Identifying which of the crystals of space group I4_1md meets a set density

Calculations with PBEsol in VASP were run on one candidate at a time to find which of 11 crystals of space group I4_1md had a density of 13.5 g/cm³, within 0.4 g/cm³.

The table below gives the known mean atomic mass of each candidate.

```
candidate	mean atomic mass (u)
Ga2TeS2	66.2
HfTiO4	48.4
GdAgSeS	94.0
LiVCl4	33.3
WMoC	97.3
TiMoN	52.6
TiSnO4	38.4
WAs	129.4
BaInSb	124.6
LuAgSeO	94.5
TaCrO4	49.5
```

Earlier results for crystals of space group I4_1md showed that those with a higher mean atomic mass mostly had a higher density. This guided the choice of candidates.

The search began with LiVCl4, whose density came out as 2.8 g/cm³. To bring the value up toward the target, WAs was taken next for its higher mean atomic mass of 129.4 u. The result was 13.4 g/cm³. This crystal was accepted as the one sought, which ended the search.